I used AM05 in SIESTA to find which of 10 crystals of space group Imm2 reaches a minimum direct gap of 0.23 eV. The tolerance was 0.05 eV, and each run covered one candidate. The candidates and their known mean atomic mass:

| candidate | mean atomic mass (u) |
|---|---|
| AlIn2As3 | 80.23 |
| Ga2InP3 | 57.86 |
| Li2GeSe3 | 53.90 |
| Zn3Sn2O5 | 51.36 |
| SiGe | 50.36 |
| Mg2Zn3O5 | 32.47 |
| AlIn2P3 | 58.26 |
| Sc2GeTe3Se | 89.19 |
| ZnCd4Se3S2 | 81.61 |
| AlIn2Sb3 | 103.65 |

For crystals of space group Imm2, earlier results link the two properties in opposite directions. Those with a higher mean atomic mass mostly have a smaller minimum direct gap. I picked candidates on that basis.

The search began with Mg2Zn3O5. That gives 1.57 eV. The value is too high. Next came ZnCd4Se3S2, with a higher mean atomic mass of 81.61 u. That gives 0.90 eV. That is too high. So the next candidate has a higher mean atomic mass: AlIn2Sb3, at 103.65 u. It gives 0.25 eV. So this is the crystal that meets 0.23 eV.